At which biaxial strain in the (0001) plane does the density of NbN (WC type) reach 7.96 g/cm³, within 0.03 g/cm³? Calculations with MACE-MPA-0 in MACE 0.3.16 answer this. Runs could be performed at -1.5, 0, +1.5 and +3 % and at no other settings.

The first run, at 0 %, gives 8.13 g/cm³. Here the value was too high, and stretching a crystal usually lowers its density. The next setting chosen on that basis was +1.5 %, giving 7.97 g/cm³. That result is within the tolerance, and no further runs were needed.